Search over share of Ge replaced by Si for Co3NiGe2 (Pm). Goal: lattice parameter a 4.9686 Å ± 0.0080 Å. Each run uses MACE-MPA-0 in MACE 0.3.16. The available settings are limited to 0, 25, 50, 75 and 100 %.

Starting at 75 %, the calculation gives 4.9325 Å. Since the value is too low and a single run gives no direction, the next run is at 25 %. Result: 5.0185 Å. By a linear estimate the target lies at about 54 %. The next run is at the nearest available setting, 50 %: 4.9730 Å. This meets the target of 4.9686 Å within tolerance, so no further runs are needed.

Complete run log, in sequence:

| share replaced (%) | a (Å) |
|---|---|
| 75 | 4.9325 |
| 25 | 5.0185 |
| 50 | 4.9730 |